The minimum direct gap of 12 crystals that contain zinc is calculated one candidate at a time, with HSE06@PBE in GPAW 26.7.0, until one comes within 0.1 eV of 1.9 eV. Before these calculations, the structures had been relaxed with PBEsol.

The mean atomic mass of each candidate is already known and is listed below.

| candidate | structure | mean atomic mass (u) |
|---|---|---|
| CdZnS2 | P-6m2 | 60.48 |
| Zn2CdHgS4 | P3m1 | 71.50 |
| Zn2AlGa3O8 | R-3m | 35.35 |
| Zn2AsI | R3m | 83.15 |
| ZnPbSeS | R3m | 95.90 |
| ZnSnSeS | R3m | 73.78 |
| ZnPbTe2 | P-4m2 | 131.94 |
| ZnGeO3 | R-3c | 37.20 |
| ZnAl3GaCdO8 | R3m | 32.60 |
| ZnCdSe2 | R3m | 83.93 |
| ZnPbS2 | R3m | 84.17 |
| ZnCdSi2S6 | R3 | 42.63 |

Earlier results for crystals that contain zinc show that a higher mean atomic mass mostly goes with a smaller minimum direct gap. This tendency guided the choice of candidates. The search begins with ZnCdSe2, which gives 1.6 eV. To raise the result, a candidate with a lower mean atomic mass is selected: ZnSnSeS (73.78 u), giving 1.7 eV. By a straight line through the last two points, the target corresponds to a mean atomic mass of about 53.48 u. CdZnS2, with 60.48 u, is the closest of the remaining crystals and gives 1.9 eV. Its value lies within the tolerance, and it is thus the crystal sought.